Target: a mean nearest-neighbour distance of 2.4819 Å for In4SbAs2P (Pmm2), within 0.0060 Å. Variable: share of In replaced by Al. Method: PBE in VASP. The set of possible settings is fixed. It consists of 0, 25, 50, 75 and 100 %.

A first calculation at 100 % yields 2.4642 Å.

The first run used a setting at one end of the range. Its result was too low. Only settings on one side remain. The next run uses 75 % and gives 2.4785 Å. This lies within the tolerance. The search ends.